How the share of C replaced by Ge controls the Debye temperature of C (diamond)

We want the share of C replaced by Ge at which C (diamond) has a Debye temperature of 1072.82 K, give or take 90.00 K. To find it we run LDA calculations with CP2K. What we have to work with is a fixed set of settings, namely 0, 25, 50, 87.5 and 100 %.

Beginning at 87.5 %, the result is 402.64 K.

The value falls short, and with only one point we don't know which way to go. A second run at 100 % gives 369.88 K.

Wrong direction, so we turn around and try 50 %, which gives 762.08 K.

A straight line through the last two runs reaches the target at about 10 %. The nearest setting we can use is 0 %, and it gives 2268.23 K.

With the target bracketed by 0 % and 50 %, 25 % is the natural next setting. It gives 1112.58 K.

That is close enough, and with five runs made the search is finished.

Between the runs, an interpolation puts the exact value of 1072.82 K at about 27.8 %.